The task was to identify which of 13 films with (100) faces has an ionisation energy of 3.3 eV within 0.2 eV. The ionisation energy was computed successively for individual candidates with r2SCAN in the unnamed plane-wave code. For each candidate, the mean nearest-neighbour distance is already available from earlier calculations and is given in the table below.

| candidate | crystal structure | film | mean nearest-neighbour distance (Å) |
|---|---|---|---|
| Zn4CdTeSe4(100) | Imm2 | 8.2 Å | 2.449 |
| LaTaO4(100) | I-4m2 | 8.0 Å | 1.994 |
| TiO2(100) | P2_1/c | 4.7 Å | 1.834 |
| Ba2CdAs2(100) | Cmc2_1 | 9.1 Å | 2.866 |
| HfGeO4(100) | Cmmm | 9.9 Å | 1.898 |
| SiGeO4(100) | C2/m | 13.1 Å | 1.784 |
| Ag3PSe4(100) | Pmn2_1 | 3.9 Å | 2.346 |
| Si3SnCl(100) | – | 13 Å, H-capped, Cl at the surface | 2.300 |
| In2CuAsSe2(100) | I-4m2 | 4.2 Å | 2.483 |
| SrO2(100) | Cmcm | 5.2 Å | 1.820 |
| Ag2S3(100) | Fdd2 | 9.0 Å | 2.242 |
| SiO2(100) | rutile | 6.4 Å | 1.719 |
| Mg2ZnCdSe4(100) | I-42m | 5.9 Å | 2.397 |

Earlier results establish a tendency within films with (100) faces: those with a larger mean nearest-neighbour distance mostly have a lower ionisation energy. The candidates were chosen with this in mind.

The calculation for SiGeO4(100), taken first, gives 6.6 eV.

To lower the result, we selected a crystal with a larger mean nearest-neighbour distance: In2CuAsSe2(100), at 2.483 Å. Its calculation yields 4.9 eV.

Since the result is too high, Ba2CdAs2(100), whose mean nearest-neighbour distance is larger at 2.866 Å, was calculated next, giving 3.4 eV.

With the tolerance met, this crystal is identified as the one sought.